This entry searches 14 crystals that contain aluminium for one with a mean nearest-neighbour distance of 2.52 Å, allowing 0.04 Å. I calculate candidates in turn with PW91, using VASP. Each candidate's mean atomic mass is already available and appears in the table below.

```
candidate          mean atomic mass (u)
AlAg3 (Fm-3m)                      87.6
Al2Ru (P4/mmm)                     51.7
ScAl2GaN4 (P-42m)                  28.1
Al3In2Bi5 (R3m)                   135.5
Al6CoNi2 (I4/mmm)                  37.6
NbAlO4 (P2_1/c)                    30.6
Al5CuWMo (P4/mmm)                  59.8
Al2CuRu3 (P-3m1)                   70.1
TiAl8Co4 (I4/mmm)                  38.4
NaAlAg3 (P6/mmm)                   74.7
Al3Ni2 (P-3m1)                     39.7
AlW (Cmmm)                        105.4
LaAlGe (P4/nmm)                    79.5
AlCo (CsCl type)                   43.0
```

For crystals that contain aluminium, earlier results suggest that a higher mean atomic mass mostly goes with a larger mean nearest-neighbour distance, and the choice of candidates follows this. The first candidate is AlCo, and its mean nearest-neighbour distance comes out as 2.47 Å. The result is below the target. I turn to a crystal with a higher mean atomic mass, Al5CuWMo (59.8 u), which gives 2.67 Å. A straight line through the last two results puts the target at a mean atomic mass of about 47.2 u. Of those left, Al2Ru comes nearest (51.7 u). It gives 2.55 Å. So this is the crystal that fits the target of 2.52 Å. The search ends after three runs.